## Finding the strain along [0001] under uniaxial stress that gives SnGeSiC (P3m1) a chosen volume per atom

For SnGeSiC (P3m1), the volume per atom depends on strain along [0001] under uniaxial stress. Which value gives 18.67 Å³, within 0.02 Å³? PBEsol calculations in VASP 6.6.1 decide. Each run must use one of the listed settings. These are 0, +1.2, +2.4 and +3.6 %.

We start at +1.2 %. The result is 18.51 Å³.

We know that stretching a crystal usually gives it more volume. The current value is too low. This points to +2.4 % as the next setting. The result is 18.67 Å³.

The result matches 18.67 Å³ within the tolerance. We stop here.